This search uses SevenNet-l3i5 in SevenNet to find out at which biaxial strain in the (0001) plane the in-plane stress of MnSnO3 (R3c) comes to -5.3 GPa, within 0.5 GPa. The available settings are limited to -2, -1, +1 and +2 %.

The search opens with a run at -1 %. The result is -2.7 GPa. -2 % comes next, because the value is too high and more stretching needs more tensile stress. This run gives -5.5 GPa.

That is within tolerance of the target, so the search stops here after two runs. For exactly -5.3 GPa, interpolating between the runs gives a setting of about -1.93 %.